Adjusting pressure to reach a target minimum direct gap in MgSnO2 (P4mm)

Calculations at the LDA (VWN) level in FLEUR are used here to find at which pressure the minimum direct gap of MgSnO2 (P4mm) equals 1.69 eV, within 0.03 eV. These results rest on structures relaxed earlier with PBE+D3(BJ). For now, the runs are limited to the settings 0, 2, 4 and 8 GPa.

The search begins at 4 GPa, which gives 1.59 eV.
As the value is below the target and the direction is not yet known, a run at 0 GPa follows. The result is 1.89 eV.
From the last two runs, a straight line puts the target at about 2.7 GPa. Closest to that is 2 GPa, with a result of 1.71 eV.
With this result inside the tolerance, no further runs are needed.

The table below lists every run described above, in the order in which it was made.

| pressure (GPa) | minimum direct gap (eV) |
|---|---|
| 4 | 1.59 |
| 0 | 1.89 |
| 2 | 1.71 |